This search runs through 11 crystals of space group Cm to find a formation energy of -0.654 eV/atom, allowing 0.060 eV/atom. Calculations with r2SCAN in VASP 6.6.1 are done for one crystal at a time.

For all candidates, the mean atomic mass is known in advance. The values are as follows.

| candidate | mean atomic mass (u) |
|---|---|
| Ge2Bi2Te4S | 123 |
| Zn4Cd2Te3S3 | 80 |
| Al3Ga3AsP5 | 43 |
| Si3GeSn3Pb2C3 | 80 |
| In4SbAs2P | 95 |
| YScB4N6 | 22 |
| Al5Ga3Sb8 | 82 |
| LaNb2AlO8 | 40 |
| TaNb5As3P3 | 80 |
| AlIn6As7 | 89 |
| Y2Sc2AlInN6 | 41 |

The choice is guided by earlier results for crystals of space group Cm. In these, a higher mean atomic mass mostly accompanies a higher formation energy.

For the first candidate, YScB4N6, the calculated formation energy is -1.328 eV/atom. Since the value is too low, the search moves to a higher mean atomic mass. Al3Ga3AsP5, with 43 u, gives -0.616 eV/atom. This crystal is the one sought, and the search ends.